The task was to find, by calculation with PBE in VASP, the strain along [100] under uniaxial stress at which MnFe2CoNi8 (C2/m) has a volume per atom of 11.23 Å³ within 0.01 Å³. I should say that runs are possible at -1, 0, +1 and +2 % and at nothing in between.

At 0 %, the first calculation gave 11.18 Å³. Up to now the value is too low. It is known that stretching a crystal usually gives it more volume. Following that, the search moves on to +2 %, where the result is 11.29 Å³. The linear estimate from the two latest runs is about +0.9 %. At +1 %, the nearest setting available, the result was 11.23 Å³. This result is close enough to 11.23 Å³, so no further runs are needed. The search took three runs in total.